Selecting crystals that contain gallium by volume per atom

For 16 crystals that contain gallium, the question is which one has a volume per atom of 10.0 Å³ within 0.6 Å³. Runs use PET-OMAD-S with UPET 0.3.1, one crystal at a time.

The mean atomic mass is already known for each candidate:

```
candidate    structure  mean atomic mass (u)
Al6GaBN8            Pm                    22
HfGaPd2        Heusler                   115
ZnAlGaO4          Imma                    32
Ga5SbAs4          Imm2                    77
GaSi         NiAs type                    49
AlGaInP3          Imm2                    51
GaMo6Bi           Pm-3                   107
Ga6AsP5           P3m1                    54
CaZnGaPt           R3m                    93
GaN               R-3m                    42
GaBi       zinc blende                   139
Ga2PN             C2/m                    46
Al2GaInP4         Amm2                    45
AlGa2AsP2         P3m1                    51
GaIn3P4           Pmmm                    67
AlGa4N5          I-4m2                    38
```

The candidates are crystals that contain gallium. Earlier results for crystals that contain gallium indicate that a higher mean atomic mass mostly comes with a larger volume per atom, and this guides which candidate is tried.

The first candidate is Ga5SbAs4, with a volume per atom of 23.8 Å³. The result exceeds the target. Next is ZnAlGaO4, whose mean atomic mass is lower at 32 u, and it gives 9.9 Å³. This crystal is the one sought, and the search ends after two runs.